For Ta3VS10 (Pmm2), we search for the pressure that gives a volume per atom of 21.2 Å³, within 0.1 Å³. Each run uses PBE in VASP 6.6.1. Only 0, 1, 2, 3 and 4 GPa are available as settings for the runs.

At 3 GPa, the first calculation yields 21.4 Å³. The current value is too high. Physics tells us that pressure lowers the volume per atom. On that basis we pick 4 GPa next and get 21.1 Å³. With this result inside the tolerance, the search is complete.